# Data for ZnSiN2 (R3m): lattice parameter c against share of Zn replaced by Mg

The share of Zn replaced by Mg at which the lattice parameter c of ZnSiN2 (R3m) comes to 15.8234 Å, within 0.0100 Å, is sought. Calculations were performed with PET-OMat-S+D3(BJ) in UPET. No settings other than 0, 33.3, 66.7 and 100 % were considered in the calculations.

The value obtained in the first run, at 0 %, is 15.6015 Å. The extreme setting used first gave too low a value. Consequently, only the settings on one side were left to be tried, and the run with 66.7 % followed, yielding 15.8170 Å. This value lies within the tolerance, so the search was concluded after two runs.